**A shear modulus to order: choosing from crystals of space group P3m1 that contain carbon**

Using PET-OMat-S in UPET, I searched 10 crystals of space group P3m1 that contain carbon for a shear modulus of 136.97 GPa, within 6.00 GPa, one calculation at a time.

Before choosing, it helps to look at the formation energy of the candidates, which earlier calculations have already supplied. The table below gathers them.

| candidate | formation energy (eV/atom) |
|---|---|
| Si7GeC8 | -0.1737 |
| VSi4C5 | -0.1226 |
| Hf3Al2W3C4 | -0.4894 |
| VGaSnC | 0.4384 |
| InSiCN | -0.0623 |
| NbMo2CN2 | -0.5329 |
| VGaSiC | 0.5137 |
| WMoSiC | -0.0905 |
| Al2CS | -0.4698 |
| Zr4Nb2C3N3 | -1.2096 |

Earlier results for crystals of space group P3m1 that contain carbon show that those with a higher formation energy mostly have a lower shear modulus, and I used this to guide my choice.

1. The search opens with Zr4Nb2C3N3, whose shear modulus turns out to be 149.66 GPa.
2. The value is too high, so the next candidate has a higher formation energy: NbMo2CN2, at -0.5329 eV/atom, giving 189.45 GPa.
3. The result for NbMo2CN2 moved away from the target, against the rule of thumb, so the formation energy is not all that counts. I carried on with the search. Since the value is too high, I chose WMoSiC, with a formation energy of -0.0905 eV/atom, which is higher. The result is 139.52 GPa.

That value is what I was looking for, so the search ends with this crystal.